A crystal with a chosen Debye temperature among crystals of four elements

I looked for a crystal with a Debye temperature of 283.06 K, within 10.00 K, among 12 crystals of four elements, working through them one at a time with MACE-MPA-0 in MACE 0.3.16. The table below lists the volume per atom of each candidate, taken from earlier calculations.

```
candidate    structure  volume per atom (Å³)
Mg2ZrSiO6           R3                10.320
Al4In2As3N3         Cm                17.798
Ca4ZrHf3S12         Pm                21.776
Hf2TeSO2          P2_1                16.770
Zn3CdSe2S2        Cmm2                23.380
AlGa2In3As6         Cm                26.608
ZrTiCo4Si4        C2/m                13.272
ScInSi2O7         C2/m                12.194
Ba4TiSn3O12      Im-3m                14.225
Hf2Ta3NbC6          Pm                11.586
Li6BiSbO8           P2                10.297
Ba3HfSn2O9      P4/mmm                14.716
```

Since earlier results for crystals of four elements show that a larger volume per atom mostly comes with a lower Debye temperature, I let this guide the choice. For ScInSi2O7, the first one I calculated, the result was 581.10 K. To bring the value down, the next candidate needed a larger volume per atom, so I took Zn3CdSe2S2 (23.380 Å³), which gave 264.92 K. On a straight line through the previous two points the target falls at a volume per atom of about 22.738 Å³. Taking the nearest candidate left, Ca4ZrHf3S12 (21.776 Å³), gave 289.02 K. That matches 283.06 K, so this crystal is the one the search was after.